# Pressure as a means to set the lattice parameter a of PbBi2Te4 (I-4m2)

The question is at which pressure the lattice parameter a of PbBi2Te4 (I-4m2) reaches 6.1696 Å, within 0.0100 Å. Calculations with LDA in CP2K answer it. The calculations cover only the settings 0, 1.5, 3 and 6 GPa.

Starting at 0 GPa, the value is 6.2352 Å. The result so far is too high. Since pressure usually shortens the lattice parameters, the next setting is 3 GPa. It gives 6.1212 Å. A straight line through the last two points crosses the target at about 1.7 GPa. The run at 1.5 GPa, the nearest setting, gives 6.1744 Å. With this, the target is reached. Three runs were needed in total.